I looked for the share of Ag replaced by Pt at which the density of Ag (fcc) reaches 18.04 g/cm³, within 0.50 g/cm³, by calculating it with SevenNet-l3i5 in SevenNet. Only 0, 25, 50, 75 and 100 % can be used as settings.

At 100 %, the first calculation yields 20.60 g/cm³. First run: an extreme setting, and the value is too high. There is nothing further out in that direction, so the search moves the other way. 75 % gives 17.88 g/cm³. The value is within the tolerance, so the search was complete after two runs.